### The thickness of a film with (11-20) faces at which GaAgTeSe (P3m1) attains a prescribed minimum direct gap

This search seeks the thickness of a film with (11-20) faces for which the minimum direct gap of GaAgTeSe (P3m1) equals 1.257 eV within 0.020 eV. All runs are PBE+D3(BJ) calculations in GPAW. All crystal structures had previously been relaxed using PBEsol. Only the settings 3.8, 5.8, 7.7 and 9.6 Å are available for calculation.

Run 1 is at 3.8 Å and gives 1.764 eV. At the starting setting, which lies at one end of the range, the value came out too high. All remaining candidates lie on one side of this setting. Of these, 7.7 Å was run next. Its result is 1.223 eV. Between 3.8 Å and 7.7 Å the value crosses the target. At 5.8 Å, within that range, the result is 1.266 eV. The target is met within the tolerance. The search ends with this run.

All runs described above are collected in the following table in chronological order.

| thickness (Å) | minimum direct gap (eV) |
|---|---|
| 3.8 | 1.764 |
| 7.7 | 1.223 |
| 5.8 | 1.266 |